Crystals that contain tungsten with a desired formation energy

This search identifies, among 12 crystals that contain tungsten, a crystal whose formation energy equals -0.46 eV/atom within 0.08 eV/atom, calculating one candidate at a time (PBE, VASP).

Already known for all candidates is the mean atomic mass, shown below.

```
candidate,mean atomic mass (u)
TaNbWSi6 (P2),69.6
ReW3 (Pm-3n),184.4
NiW2BP2 (C2/m),83.2
VW2Si3Ge3 (Cm),80.1
WMo3 (P4/mmm),117.9
WSi2GeO8 (Pm),36.7
WTeO6 (P2_1),50.9
TaW3Si8 (C2/m),79.8
NbW4 (C2/m),165.7
WN (wurtzite),98.9
TiCu2WO6 (R3),45.5
BaSrCuWO6 (I-4),56.8
```

Guided by earlier results, in which crystals that contain tungsten with a higher mean atomic mass mostly show a higher formation energy, the search proceeds accordingly.

NbW4 is tried first, with a formation energy of -0.05 eV/atom.

This is too high, so a crystal with a lower mean atomic mass follows: WMo3 (117.9 u), giving -0.01 eV/atom.

WMo3 departs from the expected trend, moving away from the target. Factors beyond the mean atomic mass matter, and the search continues. To lower the result, the next candidate has a lower mean atomic mass: WN at 98.9 u, yielding -0.07 eV/atom.

The result exceeds the target. Next is TaW3Si8, with a lower mean atomic mass of 79.8 u, which yields -0.35 eV/atom.

A linear estimate places the target near a mean atomic mass of 72.3 u. The closest remaining candidate, TaNbWSi6 at 69.6 u, yields -0.44 eV/atom.

This crystal is the one sought, and the search ends.